This search finds the strain along [100] under uniaxial stress that brings the mean nearest-neighbour distance of FeCo (Cmmm) to 2.4229 Å, with a tolerance of 0.0004 Å. All runs were done with PBEsol in GPAW. For this question, the choice is limited to 0, +1.5, +3 and +4.5 %, since those are the only settings at which runs are possible.

A first calculation at +3 % returns 2.4260 Å. The current value is too high, and stretching a crystal usually moves its atoms apart. This points to 0 % as the next setting. The run gives 2.4204 Å.

Drawing a straight line through the last two results, the target falls at about +1.3 %. The nearest setting we can use is +1.5 %. It gives 2.4231 Å. This run, at +1.5 %, gives 2.4231 Å and meets the target. We stop here after three runs.